To identify which of 10 crystals of space group C2/m has a band gap of 1.77 eV, within 0.30 eV, candidates are calculated singly with HISS+SOC in the unnamed plane-wave code. Values of volume per atom for all candidates are available from previous calculations:

```
candidate    volume per atom (Å³)
GeSn2Se4                     25.6
MgBi2O6                      13.2
GeSn2Te4                     30.9
BaW2S6                       24.9
GeSn2Te2Se2                  27.8
MgTa2O6                      12.2
MgNb2O6                      12.2
SrW2O6                       13.8
BaW2Se6                      28.4
BaW2O6                       14.9
```

The choice of candidates follows a trend seen in earlier results for crystals of space group C2/m, where a larger volume per atom mostly goes with a smaller band gap.

1. The first candidate is BaW2Se6, with a calculated band gap of 1.25 eV.
2. The result is too low. The next candidate, GeSn2Te2Se2, has a smaller volume per atom (27.8 Å³) and gives 0.00 eV.
3. Contrary to expectation, GeSn2Te2Se2 gave a result further from the target, so the volume per atom is not the sole determinant. The search proceeds. Since the value falls short of the target, a crystal with a smaller volume per atom is chosen next. This is BaW2S6, at 24.9 Å³, which gives 1.58 eV.

This lies inside the tolerance, which identifies this crystal as the one sought.